## Searching crystals that contain zirconium for a target density of states near the Fermi level

Which of 14 crystals that contain zirconium has a density of states near the Fermi level of 1.089 states/eV per atom, within 0.030 states/eV per atom? The density of states near the Fermi level is calculated with PBEsol in Quantum ESPRESSO, one candidate at a time.

Each candidate's mean nearest-neighbour distance, taken from earlier calculations, is listed below.

```
candidate            mean nearest-neighbour distance (Å)
ZrNbSi2 (Pmc2_1)                                    2.53
ZrTa2C3 (P-3m1)                                     2.24
ZrPd (CsCl type)                                    2.86
ZrAl (WC type)                                      3.01
ZrP (rock salt)                                     2.62
ZrWMo2N4 (P2/m)                                     2.17
ZrTiWSi6 (P2)                                       2.55
Zr2TiNbN4 (P4/mmm)                                  2.22
Zr2VN (P6_3/mmc)                                    2.42
ZrTiV2Si4 (Pmmm)                                    2.52
ZrNi2 (cubic Laves)                                 2.57
Zr5Te4 (I4/m)                                       2.93
La2ZrNiO6 (P4/mmm)                                  2.10
Zr2HfN3 (Immm)                                      2.25
```

For crystals that contain zirconium, earlier results link a larger mean nearest-neighbour distance mostly to a higher density of states near the Fermi level. The next candidate is picked accordingly. Zr2VN comes first and yields 0.992 states/eV per atom. Too low, hence ZrTiV2Si4, with mean nearest-neighbour distance 2.52 Å, which is larger. It gives 0.572 states/eV per atom. ZrTiV2Si4 contradicts the rule of thumb, moving away from the target. The mean nearest-neighbour distance is not all that counts, and the search goes on. To bring the value up, I chose Zr5Te4, with a larger mean nearest-neighbour distance of 2.93 Å, and it gave 0.603 states/eV per atom. Too low. Next is ZrAl, whose mean nearest-neighbour distance is larger (3.01 Å). Result: 1.108 states/eV per atom. This matches 1.089 states/eV per atom within the tolerance, so this crystal is the one looked for.